Density of W (bcc) as a function of pressure

For W (bcc), which pressure gives a density of 19.86 g/cm³ within 0.02 g/cm³? Calculations with r2SCAN+SOC in VASP 6.6.1 decide. The admissible settings are 0, 2, 4 and 8 GPa, and no others.

First result, at 0 GPa, is 19.41 g/cm³.

The value so far is too low. Since pressure raises the density, the next setting is 2 GPa, on the side this indicates. It gives 19.53 g/cm³.

By a straight line through the last two points, the target lies at about 7.5 GPa. Next run at 8 GPa, the nearest possible setting, gives 19.87 g/cm³.

This is within the tolerance, and the search ends.

Summary of runs in the sequence carried out:

\begin{tabular}{lr}
\hline
pressure (GPa) & density (g/cm³) \\
\hline
0 & 19.41 \\
2 & 19.53 \\
8 & 19.87 \\
\hline
\end{tabular}